We want to find the strain along [010] under uniaxial stress at which the density of MgSiO3 (Cmcm) comes to 4.09 g/cm³, to within 0.01 g/cm³, using SCAN+rVV10 calculations in VASP. The setup allows runs at -1, 0, +1 and +2 % only, and nothing in between.

The first run, at -1 %, gives 4.18 g/cm³.

Our current value was too high. Physics helps here: stretching a crystal usually lowers its density. That fixes the side of the next setting, 0 %, and the run there gave 4.15 g/cm³.

From a linear estimate through the last two points, the target lies near +2.0 %. We ran the closest available setting, +2 %, and obtained 4.09 g/cm³.

The value is within the tolerance, and we stopped the search at this point, after three runs in total.